Finding the pressure at which AlIn3As3P (Pm) reaches a target density

At what pressure does AlIn3As3P (Pm) reach a density of 4.95 g/cm³, within 0.02 g/cm³? Calculations with PBE in GPAW can answer that, as follows. The set of settings is fixed at 0, 1.5, 3, 4.5 and 6 GPa, and runs outside that set are not possible.

At 0 GPa the result is 4.83 g/cm³. Here it helps to recall that pressure raises the density. The value is currently too low, so the next run uses 3 GPa and gives 5.06 g/cm³. The linear estimate from the last two runs is about 1.6 GPa. The nearest setting I can use is 1.5 GPa, and it gives 4.95 g/cm³. That counts as a match for the target, and the search is finished after three runs.